We searched for the biaxial strain in the (0001) plane at which RhRu9 (P-6m2) had an in-plane stress of -7.590 GPa, allowing a deviation of 1.000 GPa. All runs used PET-OMat-S in UPET. We restricted ourselves to -2.4, -1.2, +1.2 and +2.4 %, because no calculations could be carried out at any other setting.

We started at +2.4 % and got 12.036 GPa. We were too high at this stage. Since more stretching needs more tensile stress, we moved to +1.2 %, on the side that should correct this. That run gave 6.711 GPa.

From the last two points, a straight line gave about -2.0 % for the target. The nearest available setting was -2.4 %. It gave -17.236 GPa. The last two runs defined a straight line, which met the target at about -0.9 %. We chose -1.2 % as the nearest setting, and it gave -7.704 GPa. Since this was close enough to the target of -7.590 GPa, no further runs were needed.